The task is to find, among 13 crystals that contain cadmium, one with a minimum optical phonon frequency of 35.18 cm⁻¹, to within 2.00 cm⁻¹. Each candidate is calculated separately with PET-OMat-S in UPET 0.3.1.

Earlier calculations give the bulk modulus for every candidate, as listed below.

```
candidate            bulk modulus (GPa)
CdAuGe8 (Cmmm)                    56.94
CdBi2O6 (P-31m)                   89.12
ZnCdHgS3 (Cm)                     56.47
CdFe3Sn (R3m)                     88.66
ZnCd5Se3S3 (P3m1)                 49.63
Mg2ZnCdO4 (R-3m)                 146.28
CaCdSn2 (P4/mmm)                  40.94
Mg3Zn2Cd3Te8 (Pm)                 35.56
MgCdHgS3 (P3m1)                   52.74
ZnCd3Te3Se (R3m)                  38.16
MgZn2CdS4 (P3m1)                  59.66
CdPb4Te4Se (R3m)                  36.92
Mg2Cd2Te2SeS (Pmm2)               40.11
```

To choose among the candidates, we use what earlier results for crystals that contain cadmium show: a higher bulk modulus mostly comes with a higher minimum optical phonon frequency.

1. The search starts with CdFe3Sn, which gives 67.25 cm⁻¹.
2. Because this is too high, we try Mg2Cd2Te2SeS, which has a lower bulk modulus (40.11 GPa), and obtain 35.88 cm⁻¹.

This is close enough to 35.18 cm⁻¹, so this crystal is the answer to the search.